At which pressure does LiZnP (half-Heusler) have a band gap of 0.91 eV, within 0.01 eV? To be answered by PBEsol+D3(BJ) calculations in GPAW. Runs are available only at 0, 4, 8 and 12 GPa.

At 4 GPa: 0.99 eV. To see which way to go from a value that is too high, run at 0 GPa. It gives 1.07 eV.

A line through the last two results gives about 8.0 GPa. Nearest setting is 8 GPa, result 0.91 eV. That meets the tolerance. No further runs needed.